Using PBE in VASP, we work through 10 films with (001) faces, one at a time, in search of an electron affinity of 4.18 eV within 0.06 eV.

For each candidate, the band gap is already known from earlier calculations:

| candidate | crystal structure | film | band gap (eV) |
|---|---|---|---|
| Ge(001) | P4_32_12 | 3.6 Å, H-capped | 2.7 |
| ZrSiO4(001) | I4_1/a | 5.3 Å | 4.0 |
| ZnO(001) | rock salt | 6.5 Å | 0.6 |
| SiO2(001) | – | 7 Å, O at the surface | 3.5 |
| SiGe4(001) | C2/m | 5.5 Å, H-capped | 2.0 |
| ScTaO4(001) | P2/c | 5.1 Å | 3.0 |
| TiO2(001) | rutile | 4.5 Å | 1.4 |
| LiInO2(001) | I4_1/amd | 9.5 Å | 1.1 |
| CsClO4(001) | F-43m | 8.1 Å | 5.3 |
| TiWO4(001) | P2_1/c | 5.0 Å | 0.4 |

For films with (001) faces, earlier results link a larger band gap to a mostly smaller electron affinity, and the search relies on this link. We begin with ScTaO4(001), which gives 3.86 eV. This is too low, so we turn to a crystal with a smaller band gap: Ge(001), with 2.7 eV, which gives 3.08 eV. Contrary to the rule of thumb, Ge(001) takes the result further from the target, which shows that the band gap is not all that counts. We continue with ZnO(001), whose band gap is smaller at 0.6 eV, because the last result is too low. This yields 4.53 eV. A straight line through the last two results crosses the target at a band gap near 1.1 eV. We therefore calculate LiInO2(001), whose band gap of 1.1 eV is closest, and get 4.17 eV. The value lies within the tolerance, so this is the crystal in question and no further candidates need checking.